The biaxial strain in the (111) plane at which CaTe (rock salt) reaches a target minimum direct gap

At which biaxial strain in the (111) plane does the minimum direct gap of CaTe (rock salt) come to 2.341 eV, within 0.010 eV? We determine this with PBE+rVV10L in VASP. The available settings are -3, -2, -1 and 0 %, and no others.

A first calculation at 0 % gives 2.569 eV. A first result above the target at the outermost setting leaves only one direction open. The search therefore turns to -2 % and finds 2.421 eV. Drawing a straight line through the last two results, we expect the target at about -3.1 %. The nearest setting, -3 %, yields 2.340 eV. This is close enough to the target of 2.341 eV, which ends the search after three runs.